**Search over biaxial strain in the (0001) plane for a target Fermi velocity of CdNiSe2 (R3m)**

The task was to determine at which biaxial strain in the (0001) plane CdNiSe2 (R3m) has a Fermi velocity of 3.43 ×10⁵ m/s to within 0.02 ×10⁵ m/s. I answered it with r2SCAN runs in VASP. The geometries come from a prior relaxation with PBE. Calculations can be carried out at -0.8, 0, +0.8 and +1.6 % and at no other setting.

Starting point: 0 %, result 3.53 ×10⁵ m/s. With the value too high and only one run done, I chose +0.8 % as a probe. It gave 3.42 ×10⁵ m/s. The result lies within the tolerance of the target, so no further runs are needed. By interpolation between the runs, the value would equal 3.43 ×10⁵ m/s at about +0.727 %.